The question for Tb3Al (Cu3Au type) is which strain along [111] under uniaxial stress gives a uniaxial stress of -0.34 GPa within 0.07 GPa. Runs with SevenNet-0 in SevenNet 0.13.0 settle it. The setting can take the values -2, -1, +1 and +2 %, and runs at intermediate settings are not possible.

A first run at -2 % yields -0.77 GPa.

The current result is too low, and more stretching needs more tensile stress. The search accordingly continues with +1 % and obtains 0.33 GPa.

From the last two runs, a linear estimate gives -0.8 %. At -1 %, the closest available setting, the result is -0.36 GPa.

This is within the tolerance, so the search stops here.